**A search of crystals of three elements for a specified shear modulus**

The task was to identify which of 9 crystals of three elements has a shear modulus of 66.30 GPa within 3.00 GPa. The shear modulus was computed successively for individual candidates with PBEsol in GPAW. Earlier calculations provide the mean nearest-neighbour distance for all candidates, as summarised below.

| candidate | structure | mean nearest-neighbour distance (Å) |
|---|---|---|
| Cd2SeS | P3m1 | 2.55 |
| TaMoC2 | Imm2 | 2.18 |
| TiTaSi2 | P-6m2 | 2.65 |
| TiNiSn | half-Heusler | 2.54 |
| InTlI2 | P4/mmm | 3.56 |
| TiCo2Sn | Heusler | 2.60 |
| KMgSb | P4/nmm | 3.13 |
| BaSnO3 | cubic perovskite | 2.23 |
| MgGaNi2 | Heusler | 2.53 |

Earlier results for crystals of three elements show that those with a larger mean nearest-neighbour distance mostly have a lower shear modulus. This trend was used to guide the choice among the candidates. We began with TiNiSn, for which the shear modulus is 75.44 GPa. The value lies above the target. The next candidate, TiCo2Sn, has a larger mean nearest-neighbour distance of 2.60 Å and gives 85.09 GPa. Contrary to the rule of thumb, the result for TiCo2Sn moved away from the target, indicating that the mean nearest-neighbour distance is not the only factor. With the value above the target, the search moved to TiTaSi2, a crystal with a larger mean nearest-neighbour distance (2.65 Å), which gives 66.44 GPa. With the tolerance met, this crystal is identified as the one sought.